## Identification of a crystal with the required net spin moment per atom among crystals that contain aluminium

The net spin moment per atom is calculated with BLYP in SIESTA for one candidate at a time, until one of 11 crystals that contain aluminium gives 0.252 μB within 0.020 μB. All structures had been relaxed with PBE before the values were calculated.

Values of density of states near the Fermi level already calculated for the candidates are collected in the following table.

```
candidate,structure,DOS within 0.2 eV of the Fermi level (states/eV per atom)
TiAl2Ni,I4/mmm,1.028
TiAlAs2,P-4m2,0.858
TiAlCoNi,P4mm,0.861
AlCo2Ir,P4/mmm,1.000
Al2CoPt,P4/mmm,0.362
V3AlO6,R3,0.680
Al2CoNi,P4/mmm,0.510
TiAlSb2,P-4m2,0.973
TiAlP2,P-4m2,0.847
Al2CoCu,P4/mmm,0.413
Al2CoIr,P4/mmm,0.315
```

Among crystals that contain aluminium, a higher density of states near the Fermi level has mostly been found together with a larger net spin moment per atom in earlier calculations, and the search is guided accordingly. TiAl2Ni is calculated first, giving 0.287 μB. Since the value is too high, TiAlSb2 is calculated next for its lower density of states near the Fermi level of 0.973 states/eV per atom. The result is 0.245 μB. The search among the crystals ends here, since this one fulfils the condition.